The aim was to find the biaxial strain in the (001) plane at which RbAgO (I4/mmm) attained a volume per atom of 25.39 Å³ within 0.03 Å³. Calculations were performed with PBE in SIESTA. Only the settings -1.5, -1, -0.5 and 0 % were available for the calculations.

A first calculation was performed at 0 % and yielded 25.76 Å³. The result was too high, so the next setting was taken on the side indicated by the relation that stretching a crystal usually gives it more volume. -0.5 % was then calculated, giving 25.56 Å³. A straight line through the last two runs reached the target at about -0.92 %. The nearest available setting, -1 %, gave 25.38 Å³. The target of 25.39 Å³ was thus met within the tolerance, and no further runs were made.